At which biaxial strain in the (010) plane does the volume per atom of BaCaPb4 (Pnma) reach 35.618 Å³, within 0.100 Å³? We answer this with HSE06 calculations in the unnamed plane-wave code. Runs are restricted to 0, +1.5, +3 and +4.5 %, and no other settings can be requested.

We start at 0 % and obtain 33.981 Å³. Stretching a crystal usually gives it more volume. With the value so far too low, the search continues at +3 %, which yields 35.273 Å³. The last two runs, joined by a straight line, point to about +3.8 %. The closest setting we can use is +4.5 %, giving 35.867 Å³. Neither +3 % nor +4.5 % gives a result within the tolerance, although the target 35.618 Å³ lies between them and no setting lies in between. Of the two, +4.5 % is closer, with 35.867 Å³. A linear estimate places the target at about +3.9 %.